# Progress report: searching crystals that contain aluminium for a chosen effective hole mass

Which of the 13 crystals that contain aluminium reaches an effective hole mass of 0.431 mₑ, within 0.040 mₑ? We answer this by calculating candidates one at a time with PBEsol in VASP. Below are the values of band gap for all candidates, as obtained in earlier calculations.

```
candidate	band gap (eV)
Al2SiSnO6 (R3)	2.0
ScAlCuAgS4 (I-4)	1.5
Y3AlN4 (Cm)	1.7
LiHfAlPd (F-43m)	0.8
La2Sc8AlInN12 (C2/m)	0.5
Y2Sc4AlGaN8 (Cmmm)	0.4
GaAlSb2 (Pm)	0.4
Al2InBN4 (Pm)	2.3
Al7As3P4 (Cm)	1.3
HfTiAl4O10 (Amm2)	3.1
AlGaS3 (Pmn2_1)	1.4
VAlC2 (P6_3mc)	0.6
AlAuS2 (I-42d)	0.7
```

A useful guide comes from earlier results for crystals that contain aluminium: where the band gap is larger, the effective hole mass is mostly larger as well.

Our first calculation was for Y3AlN4. Its effective hole mass is 0.600 mₑ. The target lies lower, so we went to a crystal with a smaller band gap: AlGaS3, at 1.4 eV, which gives 1.130 mₑ. The result for AlGaS3 moved away from the target, against the rule of thumb, so the band gap is not all that counts. Since the value is too high, we picked Y2Sc4AlGaN8, which has a smaller band gap of 0.4 eV. The result is 0.395 mₑ. This crystal meets the target within the tolerance, so no further candidates were needed after three runs.